For a set of 14 crystals with the fluorite structure, the task is to find one with a volume per atom of 20.157 Å³, within 0.700 Å³. Candidates are calculated one by one with PW91 in VASP.

The following table gives the known mean atomic mass of each candidate.

\begin{tabular}{lr}
\hline
candidate & mean atomic mass (u) \\
\hline
ZrS2 & 51.8 \\
GaSn2 & 102.4 \\
SrF2 & 41.9 \\
TiS2 & 37.3 \\
AgSn2 & 115.1 \\
PtSn2 & 144.2 \\
MgF2 & 20.8 \\
CrSi2 & 36.1 \\
SrI2 & 113.8 \\
TiSi2 & 34.7 \\
SnS2 & 60.9 \\
HfO2 & 70.2 \\
CaCl2 & 37.0 \\
HfS2 & 80.9 \\
\hline
\end{tabular}

For crystals with the fluorite structure, earlier results show that a higher mean atomic mass mostly goes with a larger volume per atom, and the choice of candidates followed this trend.

1. The first candidate is CrSi2, and its volume per atom comes out as 15.183 Å³.
2. This is too low, so a crystal with a higher mean atomic mass is next: SnS2, whose mean atomic mass is 60.9 u. It gives 22.855 Å³.
3. The last two results give a linear estimate of about 52.2 u for the mean atomic mass. Among the candidates left, ZrS2 is closest with 51.8 u, and its result is 20.482 Å³.

The target is met by ZrS2, with 20.482 Å³. The search took three runs.